Target: a density of 9.55 g/cm³ (tolerance 0.03 g/cm³) for WMoTe4 (Cm), adjusted through the pressure. Method: PBE+D3(BJ), GPAW. Calculations are available only at 0, 1, 2, 3 and 4 GPa.

The initial calculation at 0 GPa yields 9.04 g/cm³. Because pressure raises the density and the present value is too low, setting 1 GPa was taken next. It gave 9.23 g/cm³.

A straight line through the last two runs reaches the target at about 2.7 GPa. The nearest available setting is 3 GPa, which gives 9.54 g/cm³. With this result inside the tolerance, the search is complete. It required three runs.